### Finding the share of Al replaced by Ga at which Al2AsP (Pmn2_1) reaches a chosen longitudinal speed of sound

The question is at which share of Al replaced by Ga the longitudinal speed of sound of Al2AsP (Pmn2_1) reaches 6.414 km/s, to within 0.070 km/s. We answer it by calculation with PET-OMAD-S in UPET. It is worth stating the constraint explicitly: the only settings available for runs are 0, 25, 50, 75 and 100 %.

The first run, at 50 %, gives 5.674 km/s. We are too low, but one run does not show which direction raises the value. A second run at 100 % gives 5.127 km/s. We moved further from the target with that step. At 25 %, on the opposite side, the result is 6.025 km/s. The last step went the right way but not far enough, so we go on to 0 %. This gives 6.435 km/s. This is within the tolerance, and the search is complete after four runs.